At which strain along [0001] under uniaxial stress does the volume per atom of ZnGeN2 (R3m) come to 11.45 Å³, to within 0.01 Å³? This question is addressed through PBEsol calculations carried out in VASP. The runs are restricted to -2, -1, 0, +1 and +2 %, and no other settings are available.

The initial run was made at 0 % and produced 11.52 Å³. The value obtained so far is too high. Since stretching a crystal usually gives it more volume, the next run was made at -2 %, which gives 11.39 Å³. A linear estimate from the last two results places the target at about -1.1 %. The run was made at -1 %, the closest setting available, and yielded 11.46 Å³. This lies within the tolerance of the target, and the search is concluded after three runs.

For reference, all runs reported so far are summarised in the table below, in order of execution.

| strain (%) | volume per atom (Å³) |
|---|---|
| 0 | 11.52 |
| -2 | 11.39 |
| -1 | 11.46 |